The question was which of 11 films that contain oxygen had an ionisation energy of 4.957 eV, within 0.200 eV. The ionisation energy was calculated for one candidate at a time with LDA in SIESTA 5.4.2. The geometries used here came from an earlier relaxation with r2SCAN.

The band gap of each candidate, known from earlier calculations, was as follows.

```
candidate	crystal structure	film	band gap (eV)
ZnCdO2(010)	Cm	5.1 Å	1.117
YAuO2(10-10)	P6_3/mmc	15.3 Å	2.670
SiO2(100)	rutile	8.4 Å	4.656
Na3BiO4(100)	I-42m	13.1 Å	0.726
LiTaO2(11-20)	P6_3/mmc	7.2 Å	0.223
Nb2O5(010)	Pmmn	6.4 Å	1.767
TiO2(001)	rutile	5.9 Å	2.622
ZrTiO4(110)	C2/m	7.4 Å	3.198
Sr2Ca2BiSbO(100)	I4mm	9.5 Å	0.472
KNa2AsO4(100)	I-42m	8.6 Å	3.108
Al4GeO8(001)	C2/m	22.7 Å	2.049
```

In earlier results for films that contain oxygen, those with a larger band gap tended to have a higher ionisation energy. Candidates were chosen with this in mind. First, SiO2(100) was taken, giving an ionisation energy of 8.844 eV. A candidate with a smaller band gap was needed because the result was too high. Al4GeO8(001), with 2.049 eV, gave 6.917 eV. The result was too high, so a crystal with a smaller band gap was taken next: Sr2Ca2BiSbO(100), whose band gap is 0.472 eV. It gave 2.409 eV. A straight line through the last two results put the target at a band gap of about 1.363 eV. Of the remaining candidates, ZnCdO2(010) came nearest, at 1.117 eV, and it gave 6.069 eV. A linear estimate from the last two results placed the target near a band gap of 0.921 eV. The closest candidate left was Na3BiO4(100), with 0.726 eV, which gave 5.807 eV. The search stopped at this point. Its guiding rule, applied to the results obtained so far, pointed to a band gap between 0.472 eV and 0.726 eV. No untried candidate had a band gap in that interval. The nearest value found was 5.807 eV, for Na3BiO4(100).